Goal: a mean nearest-neighbour distance of 2.380 Å (tolerance 0.001 Å) for Al2AsP (R3m), by adjusting the pressure. Method: GFN1-xTB in tblite. Calculations can be carried out at 0, 0.5, 1, 1.5 and 2 GPa and at no other setting.

Starting point: 0 GPa, result 2.386 Å. The value so far is too high. Since pressure usually brings the atoms closer together, I moved to 1 GPa, which gave 2.375 Å. The linear estimate from the two latest runs is 0.55 GPa. Taking the nearest setting, 0.5 GPa, I obtained 2.380 Å. The result lies within the tolerance of the target, so no further runs are needed.

The following table gives each run I performed, in the order in which it was done.

```
pressure (GPa)  mean nearest-neighbour distance (Å)
0                                             2.386
1                                             2.375
0.5                                           2.380
```